Reaching a chosen volume per atom in ScNbGe2 (Pmn2_1) by adjusting biaxial strain in the (100) plane

For ScNbGe2 (Pmn2_1), we search for the biaxial strain in the (100) plane that yields a volume per atom of 17.90 Å³, allowing a deviation of 0.02 Å³. Each trial is a calculation with MACE-MPA-0 in MACE. The settings available for the runs are limited to -0.75, 0, +0.75 and +1.5 %.

The search opens with a run at 0 %, and the result is 17.74 Å³. The result up to this point is too low. It is known that stretching a crystal usually gives it more volume, so the setting has to be shifted accordingly, and with +1.5 % the calculation gives 18.05 Å³. Drawing a straight line through the two latest results, we expect the target near +0.77 %. We therefore run at +0.75 %, the closest setting available, and obtain 17.89 Å³. Since this is within the tolerance, no further runs are needed, and the search ends after three runs.